### Which value of the thickness of a film with (101) faces brings GeO2 (rutile) to the wanted minimum direct gap

The question was what thickness of a film with (101) faces brings the minimum direct gap of GeO2 (rutile) to 1.68 eV, give or take 0.03 eV. I searched for the answer with PBE in GPAW. All structures had been relaxed with r2SCAN first, and I used them as they were. I can't choose the setting freely. The runs can be done at 4.8, 7.3, 9.7 and 12.1 Å and at no other values.

Starting at 9.7 Å, I got a value of 1.76 eV.

That is too high, and from one run I couldn't tell which way to go, so I tried 12.1 Å next. It gave 1.69 eV. That falls within the tolerance, so I did not need further runs. It took two runs in all.